# C4S3Cl4 (P-1): choice of pressure for a target effective electron mass

The target is an effective electron mass of 1.879 mₑ for C4S3Cl4 (P-1), with a tolerance of 0.060 mₑ. The setting varied is pressure. Each run is a GLLB-SC calculation in GPAW 26.7.0. The geometries used here come from an earlier relaxation with r2SCAN+D3(BJ). The choice of setting is limited to 0, 1.5, 3 and 4.5 GPa.

Starting at 0 GPa gives a value of 2.442 mₑ.

The search began at the end of the range. That first value was too high. So the remaining settings all lie on one side. Next comes 1.5 GPa, which gives 1.861 mₑ. This is within the tolerance of the target. The search ends.